For ZrMoN2 (P-3m1), we look for the pressure at which the density equals 7.97 g/cm³ within 0.01 g/cm³. Each run uses MACE-MPA-0 in MACE. The setting must come from the list 0, 2.5, 5 and 7.5 GPa, as these are the only values at which a run is possible.

We start the search at 0 GPa, which gives 7.83 g/cm³.

So far the value is too low. Given that pressure raises the density, the search turns to 5 GPa, where the calculation yields 7.97 g/cm³. After two runs, the setting 5 GPa yields 7.97 g/cm³ and so meets the target.